**Finding the pressure at which Mg2ZnO3 (Pmmm) reaches a given minimum direct gap**

The question was which pressure gave Mg2ZnO3 (Pmmm) a minimum direct gap of 4.715 eV, within 0.010 eV. It was answered with calculations using HSE06@PBE in GPAW 26.7.0. All structures used here had been relaxed beforehand with PBEsol. Only the settings 0, 1.5, 3, 4.5 and 6 GPa were available for the runs.

The search began at 0 GPa, which gave 4.523 eV. The first run sat at one end of the range of settings and fell short of the target. With settings left on one side only, 1.5 GPa was chosen next. It gave 4.591 eV.

A linear estimate from the last two runs put the target at about 4.2 GPa, so the next run was made at the nearest available setting, 4.5 GPa. It gave 4.722 eV. With the result within the tolerance around the target of 4.715 eV, the search was complete after three runs.